### Finding the biaxial strain in the (001) plane that gives MgAl2Se2S2 (I4_1md) a chosen volume per atom

For MgAl2Se2S2 (I4_1md), we look for the biaxial strain in the (001) plane that gives a volume per atom of 20.34 Å³, to within 0.02 Å³. Each run is a PBEsol calculation in GPAW. Only the settings 0, +1.2, +2.4 and +3.6 % are open to calculation, and no values in between can be tried.

We begin at +1.2 % and obtain 20.49 Å³. So far the value is too high. Physics gives a clear hint here: stretching a crystal usually gives it more volume. Following that hint, we move to 0 % and obtain 20.34 Å³. The search is finished, since this value is close enough to 20.34 Å³. It took two runs.